For Si2N2O (Cmc2_1), the question is which thickness of a film with (110) faces gives a band gap of 3.59 eV, within 0.02 eV. Calculations with PBE+D2, run in Quantum ESPRESSO, are used to answer it. All structures were first relaxed with PBE. Only then were the listed properties calculated, with a different method. Calculations are available only at the following settings: 4.7, 9.4, 14.2 and 18.9 Å.

The search starts at 14.2 Å, and the value there is 3.69 eV.

This is too high, and with only one run it is not yet clear which way to go. A second run is therefore made at 9.4 Å, giving 3.58 eV. This meets the target within the tolerance, and the search stops after two runs.